## Finding the strain along [0001] under uniaxial stress that gives Al2B3N5 (R3m) a chosen band gap

This section looks for the strain along [0001] under uniaxial stress at which Al2B3N5 (R3m) has a band gap of 2.708 eV. A deviation of 0.020 eV is allowed. The calculations use PBEsol in VASP. The set of possible settings is -1.5, 0, +1.5 and +3 %, and no others can be run.

A first run is made at 0 %. It gives 2.561 eV.

So far the value is too low. A single run cannot show the direction. The next run is at +3 %. It gives 2.259 eV.

Following a straight line through the last two points, the target lies near -1.5 %. The next run is therefore at -1.5 %. It gives 2.706 eV.

This result is within the tolerance of the target. The search ends here.

Here are all the runs in the order they were carried out.

| strain (%) | band gap (eV) |
|---|---|
| 0 | 2.561 |
| 3 | 2.259 |
| -1.5 | 2.706 |